Which of 16 crystals of two elements has a Debye temperature of 581.1 K, within 30.0 K? To find out, the Debye temperature is calculated with LDA in CP2K, one candidate at a time. Earlier calculations supply one number per candidate, the mean nearest-neighbour distance:

| candidate | structure | mean nearest-neighbour distance (Å) |
|---|---|---|
| Ge5C3 | P-43m | 2.0519 |
| LaAl2 | cubic Laves | 2.9947 |
| SiGe | zinc blende | 2.3735 |
| CaCl2 | Pnnm | 2.6919 |
| Cu2C | antifluorite | 2.1147 |
| VSi2 | P6_422 | 2.4550 |
| CdSe | wurtzite | 2.6146 |
| Si5C3 | P-43m | 1.9686 |
| La3Mg | Cu3Au type | 3.5599 |
| ZnNi3 | Cu3Au type | 2.4642 |
| Mg2Si | antifluorite | 2.7261 |
| GaBi | zinc blende | 2.7086 |
| SiGe9 | R3m | 2.4043 |
| Ag3Hg | Cu3Au type | 2.8965 |
| InSb | Cmcm | 2.9634 |
| BP | zinc blende | 1.9444 |

Within crystals of two elements, earlier results link a larger mean nearest-neighbour distance to a lower Debye temperature in most cases. That link steers the choice.

First up is CdSe, which gives 185.4 K. The value falls short, which calls for a smaller mean nearest-neighbour distance. Next comes Ge5C3, with 2.0519 Å, and it yields 596.3 K. This is the crystal the search was looking for, found after two runs.